Among 13 crystals of three elements, I wanted to find one with a minimum direct gap of 1.78 eV, allowing 0.10 eV. Rather than calculating all of them, I computed the minimum direct gap with LDA in ABINIT 10.8.3 for one candidate after another. The crystal structures used here had previously been relaxed with PBEsol. The candidates and their known mean atomic masses are as follows.

| candidate | structure | mean atomic mass (u) |
|---|---|---|
| CsPbBr3 | cubic perovskite | 116.0 |
| WSO6 | P4mm | 39.0 |
| Ba3Ti2O7 | Fmm2 | 51.6 |
| YIn3N4 | R-3m | 61.2 |
| Al2GeO4 | spinel | 27.2 |
| Al7InN8 | Cmmm | 26.0 |
| MgZnO2 | P-4m2 | 30.4 |
| HfGeO4 | Pmmn | 52.5 |
| YAl7N8 | P3m1 | 24.4 |
| MnGa2O4 | spinel | 36.9 |
| Cd2SeS | P3m1 | 84.0 |
| AlBAs2 | P-4m2 | 46.9 |
| MgBe2N2 | P-3m1 | 14.1 |

In earlier results for crystals of three elements, the mean atomic mass and the minimum direct gap have mostly moved in opposite directions, a higher mean atomic mass going with a smaller minimum direct gap. I follow this trend in picking the next candidate.

1. For Ba3Ti2O7, the first candidate, I obtain 2.21 eV.
2. Since the value exceeds the target, the next candidate should have a higher mean atomic mass. I chose YIn3N4 (61.2 u) and obtained 0.85 eV.
3. A linear estimate from the last two results places the target near a mean atomic mass of 54.6 u. The closest remaining candidate is HfGeO4 (52.5 u), which gives 1.14 eV.

In all, I made three runs in this search. On the evidence of those runs and of the rule by which candidates were chosen, the crystal I was seeking should have a mean atomic mass between 51.6 u and 52.5 u, but no candidate left untried lies in that interval. The closest value among my results was 2.21 eV, obtained for Ba3Ti2O7.